**Screening point defects in crystals that contain lutetium for a target substitution energy**

I have 10 point defects in crystals that contain lutetium to choose from, and I want one with a substitution energy of −0.45 eV within 0.07 eV. I compute the substitution energy for one candidate at a time, with PET-OMAD-S in UPET.

The table below gives the distance to the site's neighbours of each candidate, as known from earlier calculations.

```
candidate	crystal structure	defect	mean distance to neighbours (Å)
NaLuS2	R-3m	K-doped, cell of 28 atoms	2.965
LuInAu2	Heusler	Ag-doped, cell of 32 atoms	2.939
LuSe	rock salt	Zr-doped, cell of 32 atoms	2.809
LuNiBi	I-4m2	Pb-doped, −1% biaxial strain in the (001) plane, cell of 24 atoms	2.731
LuZnInNi	F-43m	Cu-doped, cell of 32 atoms	2.769
Lu2Zn17	R-3m	Cd-doped, cell of 38 atoms	2.663
LuCu5	F-43m	Pt-doped, cell of 24 atoms	2.530
Lu8Te	P-62m	W-doped, cell of 27 atoms	3.352
LuAl2	cubic Laves	Sr-doped, cell of 24 atoms	3.285
LuH2	fluorite	Y-doped, cell of 24 atoms	2.196
```

Among point defects in crystals that contain lutetium, earlier results show that a larger distance to the site's neighbours mostly goes with a higher substitution energy. I let this guide which candidate to try.

1. The first candidate is Cu-doped LuZnInNi, with a substitution energy of −0.05 eV.
2. Since the result is too high, I moved to Cd-doped Lu2Zn17, whose distance to the site's neighbours is smaller at 2.663 Å. The result is 0.65 eV.
3. For Cd-doped Lu2Zn17 the value moved the wrong way, contrary to what the rule of thumb suggests. So the distance to the site's neighbours does not decide everything, and I carry on. Since the result is too high, I moved to Y-doped LuH2, whose distance to the site's neighbours is smaller at 2.196 Å. The result is −0.47 eV.

I therefore ended the search here, since this is the crystal I set out to find.